**WMoSe2S2 (Cm): matching a target in-plane stress by adjusting the biaxial strain in the (100) plane**

The question here is at which biaxial strain in the (100) plane the in-plane stress of WMoSe2S2 (Cm) reaches -2.8 GPa, within 0.4 GPa. We answer it with PBE+D3(BJ) calculations in VASP. Runs can be done at -1.5, -0.75, +0.75 and +1.5 %, but not at any setting in between or beyond.

A first calculation at -1.5 % yields -4.0 GPa.
Physics helps here: more stretching needs more tensile stress. As the current value is too low, we move to -0.75 %. The result is -2.0 GPa.
The target of -2.8 GPa sits between the results of two neighbouring settings, -1.5 % and -0.75 %, but neither result is close enough. -0.75 % is the nearer of the two, with -2.0 GPa. Joining the two results with a straight line gives an estimate of about -1.05 %.